Looking through crystals that contain aluminium for a wanted effective hole mass

The task is to pick out, from 13 crystals that contain aluminium, a crystal whose effective hole mass is 0.26 mₑ within 0.03 mₑ. Candidates are run one after another with PBE in GPAW. Table of band gaps for the candidates, taken from earlier calculations:

| candidate | band gap (eV) |
|---|---|
| ZnAl4CdO8 (F-43m) | 3.097 |
| Al4SbAsP2 (P-42m) | 0.617 |
| AlIn4P5 (I-4) | 0.919 |
| Sc2AlGaS6 (R3) | 1.074 |
| CaHfAl2O6 (Imm2) | 4.178 |
| AlIn3P4 (P-43m) | 1.075 |
| AlAgSeS (Cc) | 1.439 |
| LiAlS2 (I-42d) | 3.623 |
| Al5Sb2P3 (C2) | 1.264 |
| Al2GaSbAs2 (Cm) | 0.692 |
| AlGaH6 (Imma) | 1.114 |
| Y2ScAlO6 (R-3) | 4.445 |
| YAlN2 (P4/mmm) | 0.341 |

Guide for the search: among crystals that contain aluminium, the band gap and the effective hole mass have mostly risen together in earlier results, a larger band gap going with a larger effective hole mass.

The first crystal calculated is AlGaH6, giving 0.55 mₑ.

The value is too high, so the next pick has a smaller band gap. YAlN2, with 0.341 eV, gives 0.19 mₑ.

Linear estimate from the last two results: target near a band gap of 0.491 eV. Closest remaining candidate is Al4SbAsP2 (0.617 eV). Result: 0.25 mₑ.

Match found: this is the crystal that was looked for. Search closed.